The target is a maximum zone-centre phonon frequency without LO shift of 256.0 cm⁻¹, within 20.0 cm⁻¹. There are 13 crystals that contain scandium to choose from. Each is calculated in turn with PET-OMAD-S+D3(BJ) in UPET 0.3.1. The table below shows the bulk modulus for each candidate. The values come from earlier calculations.

```
candidate           bulk modulus (GPa)
Sc2AlGaN4 (Cm)                  224.70
ScAl2GaN4 (R3m)                 236.49
Sc3Ga2N5 (C2/m)                 219.26
ScGa2In3P6 (Cm)                  71.76
YSc2InN4 (I-4m2)                186.74
ScBi2SbS6 (R3m)                  46.13
Y2ScGaN4 (P2/m)                 178.80
Sc6AlN7 (R-3m)                  222.99
ScSbTe2Se (P2_1/m)               40.78
Sc5AlN6 (C2/m)                  219.72
Sc2AlIn2N5 (R3m)                212.97
YScGa2N4 (R-3m)                 205.55
ScB7N8 (Cm)                     153.59
```

Earlier results for crystals that contain scandium show a trend. Those with a higher bulk modulus mostly have a higher maximum zone-centre phonon frequency without LO shift. We use this to guide the choice. For Sc2AlIn2N5, the first candidate, the calculated maximum zone-centre phonon frequency without LO shift is 677.5 cm⁻¹. Since the value is too high, we move to a lower bulk modulus. The candidate is ScB7N8 (153.59 GPa), which gives 1490.4 cm⁻¹. ScB7N8 does not follow the rule of thumb. Its result lies further from the target, which shows that the bulk modulus is not all that counts. The search continues. Since the value is too high, we move to a lower bulk modulus. The candidate is ScSbTe2Se (40.78 GPa), which gives 254.6 cm⁻¹. ScSbTe2Se meets the target with 254.6 cm⁻¹. This took three runs.